The question here is which of 13 films with (010) faces has an electron affinity of 3.227 eV, to within 0.100 eV. I calculated the electron affinity of the candidates one after another with PBE0@PBE, using GPAW. I took the crystal structures from earlier relaxations performed with PBEsol.

The band gap of every candidate is known from earlier calculations and is given in the following table.

```
candidate         crystal structure    film  band gap (eV)
SnS(010)                       Pnma  10.0 Å           1.81
LaSbO4(010)                    Pbcn  12.9 Å           5.17
ZnCd3HgTe5(010)                  Cm   6.8 Å           2.79
AlInAsP(010)                     Pm  14.3 Å           2.17
Al4AsP3(010)                     Cm   9.8 Å           2.24
Zn3CdO4(010)                     Cm   5.0 Å           3.63
Zn2Cd2TeSe3(010)                 Cm   8.4 Å           3.14
CsGaSe3(010)                 P2_1/c   6.4 Å           3.77
Al3AsP2(010)                   Imm2  17.6 Å           2.26
BaCSNCl(010)                 P2_1/m   9.1 Å           5.94
AlGaIn2As3P(010)                 Cm   4.1 Å           3.01
SiGeN2O(010)                     Cc  11.3 Å           4.65
Ga3AsP2(010)                     Cm   5.8 Å           1.63
```

I chose candidates using a trend seen in earlier results for films with (010) faces: those with a larger band gap mostly have a smaller electron affinity.

The search opened with AlGaIn2As3P(010), which yielded 3.055 eV.

Since the result is below the target, the next candidate was ZnCd3HgTe5(010), with a smaller band gap of 2.79 eV. This gave 3.182 eV.

This agrees with 3.227 eV within the tolerance, so no further candidates needed to be examined.